The aim was to find the share of Hg replaced by Zn at which the mean nearest-neighbour distance of CdHg3Te4 (P-43m) reached 2.69 Å, within 0.01 Å. Each run was a PBEsol calculation in VASP. The settings open to the runs were limited to 0, 33.3, 66.7 and 100 %.

At 100 %, the first result was 2.66 Å.

The value from the first run, made at the edge of the available settings, was too low. This left settings on one side only. 33.3 % came next and gave 2.71 Å.

A straight line through the last two runs reached the target at about 60 %. The nearest available setting was 66.7 %, which gave 2.69 Å.

The result matched the target of 2.69 Å within the tolerance, and no further runs were made.

The table below gives the full list of runs described above, ordered as they were made.

| share replaced (%) | mean nearest-neighbour distance (Å) |
|---|---|
| 100 | 2.66 |
| 33.3 | 2.71 |
| 66.7 | 2.69 |